## Finding the biaxial strain in the (001) plane that gives CoNiW2 (Pmmm) the mean nearest-neighbour distance we want

At which biaxial strain in the (001) plane does CoNiW2 (Pmmm) reach a mean nearest-neighbour distance of 2.6302 Å, within 0.0010 Å? I worked this out with PBE calculations in VASP 6.6.1. Only 0, +0.75, +1.5 and +2.25 % are available as settings for these runs.

The first run, at +0.75 %, gave 2.6405 Å. The value was above the target, so I added a run at +2.25 % to see the direction. That gave 2.6218 Å. A straight line through the last two runs reaches the target at about +1.58 %. The nearest setting available is +1.5 %, which gave 2.6305 Å. With that, the target of 2.6302 Å is met within the tolerance, and the search is done.